Using CP2K with PBE, we change the biaxial strain in the (10-10) plane for AlGaInP3 (P3m1) until its density lies within 0.01 g/cm³ of 3.75 g/cm³. No setting other than -1, 0, +1 and +2 % can be run.

Starting point: 0 %, giving 3.70 g/cm³.

So far the result is too low, and stretching a crystal usually lowers its density. The search therefore moves to −1 % and obtains 3.75 g/cm³.

That meets the target 3.75 g/cm³ within the tolerance. Search complete after two runs.